Candidates are taken from 15 crystals that contain niobium and calculated one by one with SevenNet at the SevenNet-0 level, until one has a formation energy within 0.10 eV/atom of −2.13 eV/atom.

The table lists the mean nearest-neighbour distance of every candidate, taken from earlier calculations.

| candidate | structure | mean nearest-neighbour distance (Å) |
|---|---|---|
| HfNbSi2O8 | I-4 | 1.75 |
| NbBiO4 | Cmc2_1 | 2.04 |
| Hf2Ti2NbN5 | Imm2 | 2.19 |
| NbCo2Ru | P4/mmm | 2.61 |
| ZrNb2Mn8Al | P3m1 | 2.51 |
| NbMo2 | I4/mmm | 2.75 |
| TiTaNb2Co8 | P3m1 | 2.49 |
| NbS2 | rutile | 2.44 |
| TaNbN2 | Pc | 2.23 |
| Nb6C5N | P-31m | 2.24 |
| NbSO | Cmmm | 2.20 |
| Na2TaNbO6 | R3 | 2.03 |
| NbMo3 | P4/mmm | 2.77 |
| HfTiNb2Si8 | P2 | 2.60 |
| Nb2Co3Mo | R-3m | 2.59 |

Earlier results for crystals that contain niobium show that those with a larger mean nearest-neighbour distance mostly have a higher formation energy. This guides the choice of candidates. HfTiNb2Si8 is calculated first. Result: −0.56 eV/atom. Since the value is above the target, NbBiO4 is chosen for its smaller mean nearest-neighbour distance (2.04 Å). Result: −2.09 eV/atom. This crystal is the one that was looked for.